Locating a wanted effective electron mass among crystals that contain phosphorus

To find an effective electron mass of 0.810 mₑ, within 0.030 mₑ, among 9 crystals that contain phosphorus, we evaluate the candidates one at a time with AM05 in Quantum ESPRESSO. We take the geometries from an earlier relaxation with PBEsol.

Earlier calculations supply the band gap for all candidates, and the table below lists them.

```json
[
  {"candidate": "AlInAsP", "structure": "R3m", "band gap (eV)": 0.76},
  {"candidate": "NaLi5P2", "structure": "P3m1", "band gap (eV)": 0.86},
  {"candidate": "Ca3P2", "structure": "P-3m1", "band gap (eV)": 0.90},
  {"candidate": "AsP2N5", "structure": "Cm", "band gap (eV)": 2.41},
  {"candidate": "Mg3P2", "structure": "P-3m1", "band gap (eV)": 1.12},
  {"candidate": "K4AgAuP2", "structure": "C2/m", "band gap (eV)": 1.02},
  {"candidate": "AlGa4P5", "structure": "R3m", "band gap (eV)": 1.50},
  {"candidate": "P3N5", "structure": "Imm2", "band gap (eV)": 2.54},
  {"candidate": "In4AsP3", "structure": "Cm", "band gap (eV)": 0.31}
]
```

Among crystals that contain phosphorus, a larger band gap mostly goes with a larger effective electron mass, as earlier results show. The search uses this to pick candidates.

A calculation for AlInAsP, the first candidate, yields 0.080 mₑ.

To raise the result, the next candidate is P3N5, whose band gap of 2.54 eV is larger. It gives 0.814 mₑ.

This crystal is the one the search looks for, so the search ends.